### Screening crystals that contain potassium for a target elastic constant C12

Runs with SevenNet-0 in SevenNet are made on 12 crystals that contain potassium, one candidate at a time, to find one with an elastic constant C12 of 39.4 GPa to within 3.0 GPa.

Values of mean nearest-neighbour distance already calculated for the candidates:

```
candidate         structure  mean nearest-neighbour distance (Å)
K5AuCS                  R3m                                 2.79
K2Li2Ta3NbO12            R3                                 2.02
KMg4AsO3              P-6m2                                 2.17
KYHf2O6              P4/mmm                                 2.20
KPbAs              P4_2/mmc                                 2.99
K5LiF6                P-3m1                                 2.59
K2TiWO6              P4/mmm                                 2.11
KInCu          half-Heusler                                 3.07
KNaBi2O6                 R3                                 2.22
KVS2                    R3m                                 2.62
KIF2                   R-3m                                 2.23
KLaHf2O6             P4/mmm                                 2.22
```

As a guide: in earlier results for crystals that contain potassium, a larger mean nearest-neighbour distance usually came with a lower elastic constant C12. The calculation for KLaHf2O6, the first candidate, gives 78.6 GPa. Too high. Moving to a larger mean nearest-neighbour distance, we try KVS2 (2.62 Å), which gives 39.9 GPa. This is the crystal we were looking for, so the search stops here.